**A worked search: the band gap of crystals that contain gallium**

Which of 13 crystals that contain gallium had a band gap of 1.8 eV, within 0.1 eV? To find out, we calculated the band gap of one candidate at a time, using r2SCAN+rVV10 in VASP 6.6.1. The structures used here came from an earlier relaxation with PBE.

Before starting, we collected the known mean atomic mass of each candidate in a table.

```
candidate	mean atomic mass (u)
Ga8As3P5 (Pm)	58.59
GaIn3P4 (P-43m)	67.26
GaAlSb2 (R3m)	85.06
AlGa3P4 (R3m)	45.01
ScAlGa2N4 (Pm)	33.43
Ga2SbN (P3m1)	68.80
AgGaS2 (I-42d)	60.43
CaGa2C2 (P2/m)	40.71
AlGaS3 (Cc)	38.58
Ga6AgAu (R-3m)	90.40
GaIn2AsP2 (Cm)	72.71
Mn2Al2GaPb (P4mm)	73.46
Mn3Ga (Pm-3n)	58.63
```

Our choice was guided by earlier results for crystals that contain gallium. In those, a higher mean atomic mass had mostly come with a smaller band gap.

The first candidate was ScAlGa2N4, and its band gap came out as 3.0 eV. We were above the target. Following the rule of thumb, we tried Ga8As3P5, whose mean atomic mass of 58.59 u is higher. The result was 1.3 eV. The last two results defined a straight line, which met the target at a mean atomic mass of about 51.19 u. We chose AlGa3P4 (45.01 u) as the closest match and obtained 1.8 eV. Since this matched the target of 1.8 eV closely enough, we had found the crystal we wanted.